Which pressure gives CuAgSn (I4mm) a lattice parameter a of 3.479 Å, within 0.010 Å? Each run is a PET-OMat-S calculation in UPET. Runs are limited to 0, 4, 8 and 16 GPa.

The first run, at 0 GPa, gives 3.581 Å. So far the result is too high. Because pressure usually shortens the lattice parameters, the search moves to 8 GPa. The result there is 3.451 Å. Between 0 GPa and 8 GPa the result crosses the target. Trying 4 GPa: 3.506 Å. No available setting is within the tolerance. Between the neighbouring settings 4 GPa and 8 GPa the result passes 3.479 Å, but neither value is near enough. 4 GPa is closer and gives 3.506 Å. Drawing a straight line between the two results gives about 6.0 GPa as the crossing point.